Searching crystals that contain titanium for a target maximum zone-centre phonon frequency without LO shift

We search 12 crystals that contain titanium for one with a maximum zone-centre phonon frequency without LO shift of 259.8 cm⁻¹, within 20.0 cm⁻¹. Each candidate is calculated in turn with PET-MAD-S 1.6 in UPET.

For each candidate the volume per atom is already known from earlier calculations:

```
candidate           volume per atom (Å³)
Zr2TiPdSi4 (Pm)                    16.54
TiWSi2Ge2 (F222)                   14.45
Ti9Nb (P-6m2)                      17.59
TiGaAgRu (I-4m2)                   15.06
HfTiC2 (P6_3mc)                    13.04
TiCrRu2O8 (P2/m)                   10.10
TiSiN (I-4m2)                      11.23
Ti4C3N (Pm-3m)                     10.05
TiAs (rock salt)                   17.35
Hf2TiTaN4 (I-4m2)                  10.89
Ti2Al10W3Mo (P4mm)                 15.23
TiNbV2Si4 (Pmm2)                   14.21
```

Earlier work on crystals that contain titanium shows that their maximum zone-centre phonon frequencies without LO shift mostly fall as their volumes per atom grow, so the volume per atom of a candidate is a fair guide to its maximum zone-centre phonon frequency without LO shift. We start with Zr2TiPdSi4, which gives 434.4 cm⁻¹. We need a lower value, so we choose Ti9Nb with its larger volume per atom of 17.59 Å³. It gives 222.4 cm⁻¹. From the last two results, a linear estimate suggests a volume per atom of about 17.40 Å³. We take TiAs, the nearest remaining crystal at 17.35 Å³, and get 266.6 cm⁻¹. This crystal meets the target of 259.8 cm⁻¹, so the search stops after three runs.